This section records a search for the pressure that brings the volume per atom of Na2SnPbO4 (P-6m2) to 14.62 Å³, with a tolerance of 0.09 Å³. All runs use PBE in GPAW. Calculations are available only at the following settings: 0, 2.5, 5 and 10 GPa.

A first calculation at 2.5 GPa gives 15.95 Å³. As the result to date is too high, and because pressure lowers the volume per atom, the search moves to 5 GPa. This gives 15.46 Å³. A linear estimate based on the last two runs gives about 9.3 GPa. Taking the nearest available setting, 10 GPa, the result is 14.68 Å³. This is within the tolerance, and the search ends after three runs.